A search of films with (100) faces by ionisation energy

Among 12 films with (100) faces, one with an ionisation energy of 4.113 eV is wanted. Results within 0.100 eV count as a match. The ionisation energy comes from WC calculations in SIESTA, done for one candidate after another. A relaxation with PBEsol was done first. The calculations here use the resulting structures. We begin with known values. The following table gives the band gap of each candidate from earlier calculations.

```
candidate        crystal structure                    film  band gap (eV)
MgZn2O3(100)                Cmc2_1                   4.9 Å          2.460
AlInO3(100)                   C2/m                   6.3 Å          2.572
GaIn4Sb5(100)                 Imm2                   4.6 Å          1.137
MgTaNbO6(100)              P-42_1m                   9.5 Å          2.749
MgGeO3(100)                   C2/m                  21.3 Å          1.929
SrHf2PbO6(100)               I-42m                   8.6 Å          2.903
Ga2InN3(100)                Cmc2_1                  14.9 Å          1.251
SnPb2TeSe2(100)               Immm                   4.3 Å          0.643
BiSbSe3(100)                  Pnma                  11.6 Å          0.951
Ca4As2O(100)                I4/mmm                   4.5 Å          1.665
MgSiO3(100)                   C2/m                  15.5 Å          3.172
Y10S2O13(100)                    –  11 Å, S at the surface          2.173
```

Among films with (100) faces, a larger band gap mostly goes with a higher ionisation energy. This is known from earlier results. It helps us choose the next candidate.

I started with MgTaNbO6(100). The calculation gives 7.766 eV.

The last result is above the target. So I looked for a smaller band gap. SnPb2TeSe2(100) has a band gap of 0.643 eV and gives 4.069 eV.

This crystal meets the target. No further candidates need to be checked.